To find the biaxial strain in the (001) plane that brings the mean nearest-neighbour distance of ScN (rock salt) to 2.1918 Å (within 0.0020 Å), a series of PBEsol calculations was run in VASP. Runs are available only at 0, +1.5, +3 and +4.5 %.

At 0 %, the starting point, the result is 2.2363 Å. Too high at the extreme setting means every candidate left lies on one side of it. The next run uses +1.5 % and returns 2.2201 Å. Drawing a straight line through the last two results puts the target near +4.1 %. At +4.5 %, the nearest setting available, the result is 2.1909 Å. The result meets the target (2.1918 Å) within tolerance. Search complete.

For reference, the runs are tabulated here in the sequence in which they were carried out.

```
strain (%)  mean nearest-neighbour distance (Å)
0                                        2.2363
1.5                                      2.2201
4.5                                      2.1909
```